# Finding the strain along [001] under uniaxial stress that gives TaW (Cmmm) its target mean nearest-neighbour distance

This memo tracks a search: for TaW (Cmmm), what strain along [001] under uniaxial stress brings the mean nearest-neighbour distance to 2.7349 Å within 0.0020 Å? Each run uses PBEsol in CP2K. Keep in mind that the calculations can only be done at -2.25, -1.5, -0.75 and 0 %.

The first run, at −1.5 %, gives 2.7466 Å. So far the result is too high. We know that stretching a crystal usually moves its atoms apart, so that points to −2.25 % as the next setting. It gives 2.7358 Å. The search ends here, since this is within the tolerance. Total: two runs.